### Adjusting the biaxial strain in the (010) plane to reach a required band gap of In2SiGeO7 (Cm)

At which biaxial strain in the (010) plane does the band gap of In2SiGeO7 (Cm) come to 2.524 eV, within 0.010 eV? This was determined from PBEsol calculations in the unnamed code. Runs can only be performed at the following settings: -2, -1, 0, +1 and +2 %.

Starting at 0 %, the result is 2.467 eV. As the result is too low and the direction is not yet clear from one point, +1 % was tried as well. This gives 2.394 eV. A linear estimate from the last two runs puts the target at about −0.8 %. The closest setting available, −1 %, was used and gives 2.520 eV. The result is close enough to the target of 2.524 eV, and three runs were needed in total.